The search described below seeks the share of O replaced by F at which SnO2 (rutile) has a lattice parameter a of 4.9906 Å, within 0.0200 Å, with every run done with PET-OMat-S in UPET. Runs are available at 0, 6.25, 12.5 and 25 % and at no other settings, which means the setting in question can only be one of these.

The search begins at 12.5 %, where the result is 4.9206 Å.

This is too low, and since one run alone does not show which way to go, a second run is made at 25 %, giving 5.0367 Å.

Here the search stops short of success: the target 4.9906 Å lies between the results for 12.5 % and 25 %, with no setting in between, and neither result is within the tolerance. The closer one is 25 %, at 5.0367 Å, and linear interpolation suggests about 20.0 %.